**Target band gap in crystals of space group P2_1/c: candidate search**

12 crystals of space group P2_1/c are candidates. Goal: band gap 3.417 eV within 0.200 eV. The band gap of each is computed in turn with HSE06@PBE in GPAW. Geometry relaxation was done separately, with r2SCAN. The mean atomic mass of each candidate is already known:

```
candidate  mean atomic mass (u)
K2SnCl6                   45.51
NaTeHO4                   30.80
K2SnI6                   106.48
YNbO4                     40.97
HgP4                      64.90
NaHSeO4                   23.85
K2SnBr6                   75.15
WO3                       57.96
ZrGeO4                    37.98
Sr2TaInO6                 56.70
Bi2O3                     93.19
HfSe2                    112.14
```

Guide for the choice: in earlier results on crystals of space group P2_1/c, those with a higher mean atomic mass mostly had a smaller band gap.

The first candidate is YNbO4, with a band gap of 4.087 eV. A candidate with a higher mean atomic mass should bring the value down. The next one is Sr2TaInO6, whose mean atomic mass is 56.70 u, and it gives 5.999 eV. Against the rule of thumb, Sr2TaInO6 lies further from the target. So mean atomic mass does not decide alone. The search goes on. A candidate with a higher mean atomic mass should bring the value down. The next one is K2SnI6, whose mean atomic mass is 106.48 u, and it gives 1.610 eV. From a straight line through the last two points, the target corresponds to a mean atomic mass of about 85.99 u. Bi2O3, at 93.19 u, comes nearest among those left and yields 3.303 eV. With a target of 3.417 eV, this crystal meets the criterion, and no further crystals are needed.